### Candidates among crystals with the rock-salt structure for a wanted maximum zone-centre phonon frequency without LO shift

I looked for a maximum zone-centre phonon frequency without LO shift of 143.69 cm⁻¹, within 20.00 cm⁻¹, among 12 crystals with the rock-salt structure. Each candidate was calculated in turn, using LDA in GPAW 26.7.0. Earlier calculations give the bulk modulus for each candidate:

```
candidate	bulk modulus (GPa)
GeSn	71
TaN	378
HfN	310
NbGe	164
TiC	285
ZrN	286
PbS	66
LaAs	76
TiGe	129
HfC	269
ZrC	249
ScN	230
```

Among crystals with the rock-salt structure, a higher bulk modulus mostly goes with a higher maximum zone-centre phonon frequency without LO shift. That guides the choice here.

ScN came first, with a result of 313.05 cm⁻¹. The result was above the target. So I went to a lower bulk modulus and chose TiGe (129 GPa). That gave 309.60 cm⁻¹. That is too high, so I picked a crystal with a lower bulk modulus: PbS, at 66 GPa. It gave 76.76 cm⁻¹. The last two results, on a straight line, call for a bulk modulus near 84 GPa. Among the remaining crystals, LaAs is closest with 76 GPa. Its result was 133.31 cm⁻¹. That matches 143.69 cm⁻¹ within the tolerance. This is the one. It took four runs.